The task is to determine the strain along [0001] under uniaxial stress that brings the maximum zone-centre phonon frequency without LO shift of GaInP2 (P3m1) to 347 cm⁻¹ ± 1 cm⁻¹, by calculations with GFN1-xTB in tblite. No setting other than -1, -0.5, 0, +0.5 and +1 % is available for a run.

The first run, at 0 %, gives 340 cm⁻¹.
Since the value is too low and one run cannot indicate the direction, −1 % is tried next and gives 347 cm⁻¹.
The target was 347 cm⁻¹. This result is within the tolerance, so no further run is needed.